In this part I wanted to find out at which biaxial strain in the (001) plane the volume per atom of CoPd (Pmma) reaches 12.77 Å³, within 0.04 Å³. To answer this I ran calculations with LDA in GPAW 26.7.0. Runs were possible only at -3, -1.5, 0, +1.5 and +3 %, so I had to choose from these values.

For a starting point I chose 0 %. This gave 12.35 Å³. The value so far was too low. Since stretching a crystal usually gives it more volume, I moved to +3 %, which gave 12.75 Å³. Because this result is within the tolerance of the target, I did not need any further runs.